The question addressed here is which biaxial strain in the (10-10) plane brings the volume per atom of HfSiGe4N8 (R3m) to 10.55 Å³, to within 0.02 Å³, and it is answered by a series of SevenNet-0 calculations with SevenNet 0.13.0. The setup permits computations at -1.6, -0.8, 0, +0.8 and +1.6 %, and no further settings are included in the series.

The first run, at +1.6 %, gives 10.73 Å³. As the current result is too high and stretching a crystal usually gives it more volume, the search continues on the side this indicates, with 0 %. That run gives 10.55 Å³. Since this falls inside the tolerance, the search ends, after two runs in total.